# Finding the biaxial strain in its plane that gives Pt3Te2SeS3 (single layer) its wanted minimum direct gap

This search targets a minimum direct gap of 1.927 eV, within 0.005 eV, for Pt3Te2SeS3 (single layer). The variable is the biaxial strain in its plane, and HSE06 calculations in VASP supply each value. All calculations start from structures that PBE had already relaxed. We restrict the runs to -1, 0, +1 and +2 %, and no intermediate settings are computed.

We begin at −1 % and obtain 1.738 eV.

Because the opening run already sits at the end of the range and falls short of the target, the search can only continue in one direction. The next run uses +1 % and yields 1.916 eV.

We continue in the same direction to +2 %, since the last step did not go far enough. It gives 1.928 eV.

This meets the target of 1.927 eV within the tolerance, so no further runs are needed.